The question was which pressure brings the density of ZnGeAsN (P3m1) to 5.60 g/cm³, give or take 0.02 g/cm³. I answered it with PBE runs in VASP. Keep in mind that the settings are limited to 0, 2.5, 5 and 7.5 GPa.

The first run, at 0 GPa, gave 5.44 g/cm³. So far the value is too low. Since pressure raises the density, the next setting should be 5 GPa. It gives 5.76 g/cm³. Drawing a straight line through the last two points gives about 2.5 GPa. The closest I could run was 2.5 GPa, which gave 5.60 g/cm³. This lies within the tolerance of the target. The search took three runs.